The target is an ionisation energy of 5.78 eV, within 0.07 eV, among 10 films that contain sulfur. Each candidate is calculated in turn with PBEsol, using GPAW. Below, the band gap of each candidate is given as found in earlier calculations.

| candidate | crystal structure | film | band gap (eV) |
|---|---|---|---|
| Na2SO4(001) | Fddd | 6.2 Å | 4.8 |
| Zn3SeS2(010) | Imm2 | 5.8 Å | 1.9 |
| Pb3Te2S(100) | I4/mmm | 4.5 Å | 1.1 |
| PtSnS(001) | P2_13 | 6.1 Å | 0.8 |
| KLiZnS2(100) | I-4m2 | 5.9 Å | 1.4 |
| MnCd2S3(010) | Imm2 | 18.1 Å | 0.6 |
| MgCdTeS(11-20) | R3m | 8.6 Å | 1.8 |
| Zn2SeS(11-20) | P3m1 | 3.9 Å | 3.0 |
| AlGaS3(010) | Cm | 7.2 Å | 1.4 |
| Hf5S2O8(100) | – | 12 Å, S at the surface | 1.4 |

For films that contain sulfur, earlier results show that the ionisation energy is mostly higher where the band gap is larger. This rule guides which candidate comes next.

The first candidate is AlGaS3(010), with an ionisation energy of 5.55 eV.

Since the result falls short of the target, MgCdTeS(11-20) follows, its band gap being larger at 1.8 eV. The result is 5.80 eV.

MgCdTeS(11-20) meets the target with 5.80 eV, after two runs.